### Finding the strain along [100] under uniaxial stress that gives Ta3Nb3Sn2 (Pmm2) a set uniaxial stress

The uniaxial stress of Ta3Nb3Sn2 (Pmm2) depends on the strain along [100] under uniaxial stress. We look for the setting that gives 3.012 GPa, within 0.300 GPa. Each run uses PBEsol in VASP 6.6.1. Only a fixed set of settings is available: -2, -1, +1 and +2 %.

At +1 % the calculation gives 2.092 GPa. Physics points the way here: more stretching needs more tensile stress. With the value too low, we pick +2 %. The result is 3.728 GPa. The target of 3.012 GPa sits between the results of +1 % and +2 %, two adjacent settings. Neither is close enough. So the search stops here. The nearer one is +2 %, which gives 3.728 GPa. A straight line between them meets the target at about +1.6 %.